## A search over the strain along [1-100] under uniaxial stress for the volume per atom of Si6SnC7 (R3m)

The target is a volume per atom of 10.89 Å³ for Si6SnC7 (R3m), with a tolerance of 0.02 Å³, and the setting to be varied is the strain along [1-100] under uniaxial stress. The calculations are done with PBEsol in VASP. Only the settings -3, -1.5, 0, +1.5 and +3 % are available for the runs.

As a starting point, a run at +3 % yields 11.33 Å³. So far the value is too high. Since stretching a crystal usually gives it more volume, the next setting should lie on the side that corrects this, and +1.5 % was chosen. It gave 11.21 Å³. The last two runs define a straight line that crosses the target at about -2.5 %. Of the available settings, -3 % is closest, and it yields 10.88 Å³. This is close enough to the target to end the search, which took three runs in total.